The question is which of 10 crystals of space group I-4m2 has a phonon-limited hole mobility at 300 K of 252 cm²/(V s), within 20 cm²/(V s). The phonon-limited hole mobility at 300 K is calculated with r2SCAN in VASP, one candidate at a time. The mobility also draws on other calculations: HSE06 bands from VASP, and GGA electron–phonon couplings from Quantum ESPRESSO.

The effective hole mass for each candidate, from earlier calculations:

| candidate | hole mass (mₑ) |
|---|---|
| AlGa2P3 | 0.272 |
| AlGa2As3 | 0.169 |
| Al2GaAs2P | 0.251 |
| AlB2AsP2 | 0.288 |
| Al3As2P | 0.299 |
| Al2GaAsP2 | 0.283 |
| Al2GaP3 | 0.318 |
| Al2GaAs3 | 0.219 |
| AlIn2AsP2 | 0.208 |
| Al2GaSb3 | 0.153 |

Earlier results for crystals of space group I-4m2 point to a rule that holds for most of them: a larger effective hole mass goes with a lower phonon-limited hole mobility at 300 K. The candidates were picked on that basis.

1. For Al2GaP3, the first candidate, the result is 139 cm²/(V s).
2. Too low. I moved to a smaller effective hole mass with Al3As2P (0.299 mₑ), which gives 185 cm²/(V s).
3. The last two results give a linear estimate of about 0.271 mₑ for the effective hole mass. Among the remaining candidates, AlGa2P3 is nearest at 0.272 mₑ. It gives 181 cm²/(V s).
4. Against the rule of thumb, AlGa2P3 moved the value away from the target. The effective hole mass evidently does not decide alone. I continued from there. Since the value is too low, the next choice is Al2GaAs2P, whose effective hole mass is smaller at 0.251 mₑ. The result is 254 cm²/(V s).

So this crystal is the one that was wanted, and no further candidates need to be checked.